## A search among crystals of space group P4/mmm that contain bromine for a target band gap

This section searches 13 crystals of space group P4/mmm that contain bromine for one whose band gap equals 4.326 eV, allowing a deviation of 0.200 eV. Each candidate is calculated separately in GPAW with HSE06@PBE. Structural relaxation had been carried out beforehand with PBEsol, and the resulting structures were used without further change. The table below gives the mean atomic mass of the candidates, known before the search begins.

```
candidate    mean atomic mass (u)
Rb2PdBr4                     85.3
K2BrCl                       48.4
K2IBr                        71.2
CsAgPb2Br6                  113.5
Cs2BrCl                      95.3
Rb3I2Br                      98.4
Na2BrF                       36.2
Rb2BrCl                      71.6
Cs3RbIBrCl2                  95.2
Cs3NaIBrCl2                  87.4
Na2BrCl                      40.3
Li2BrCl                      32.3
Ag2PdBr4                     91.7
```

As earlier results for crystals of space group P4/mmm that contain bromine show, those with a higher mean atomic mass mostly have a smaller band gap, and this relationship informs the order in which candidates are examined.

1. The first candidate is Na2BrCl, with a band gap of 5.808 eV.
2. This value is too high, so a crystal with a higher mean atomic mass is considered next: K2IBr, whose mean atomic mass is 71.2 u. It gives 5.099 eV.
3. Linear estimation from the two latest results indicates a mean atomic mass of about 104.9 u. Of those remaining, Rb3I2Br (98.4 u) is the nearest, and it gives 4.382 eV.

The deviation from the target lies within the tolerance. This crystal is accordingly the one sought, found after three runs.